This search covers 12 crystals of space group P6/mmm. The target density is 9.1 g/cm³, within 0.4 g/cm³. Candidates are calculated one after the other with PBE in the unnamed plane-wave code. The mean atomic mass is already known for each candidate:

```
candidate  mean atomic mass (u)
CsH5                         23
Cd2As                       100
KHf2O2                       86
Na3H                         17
NbAu                        145
SbS3                         54
La3Hf2C4                     91
Ta2SiI2                     129
Be4B2Se                      20
CsSn2                       123
Ta3WN2                      126
Ge2Te3O                      91
```

Guide for the search: in earlier results for crystals of space group P6/mmm, the density is mostly higher where the mean atomic mass is higher.

KHf2O2 is calculated first. The density is 4.6 g/cm³. The last result is too low, so the search moves to a higher mean atomic mass. Ta2SiI2 (129 u) gives 6.4 g/cm³. This is too low. The next choice is NbAu, whose mean atomic mass is higher, at 145 u. It gives 11.1 g/cm³. Status after three runs: no crystal found. The wanted mean atomic mass lies between 129 u and 145 u, according to the data and the search rule. No candidate left to try has a mean atomic mass in this window. The closest result came from NbAu (11.1 g/cm³).